# WMoSe4 (P-6m2): steering its band gap with the biaxial strain in the (0001) plane

For WMoSe4 (P-6m2), the goal is a band gap of 0.661 eV, with a tolerance of 0.010 eV. The setting to vary is the biaxial strain in the (0001) plane, and each run is a rev-vdW-DF2 calculation in CP2K. The available runs cover -1.2, 0, +1.2 and +2.4 % and nothing in between.

At 0 %, the first calculation yields 0.892 eV. That is too high, and a single run does not show which way to go, so a second run follows at +1.2 %. It gives 0.855 eV. The result is closer, but not yet at the target, so we continue to +2.4 % and get 0.660 eV. With the target reached within the tolerance, no further runs are needed. In total the search took three runs. By interpolation between the runs, the setting for exactly 0.661 eV is roughly +2.39 %.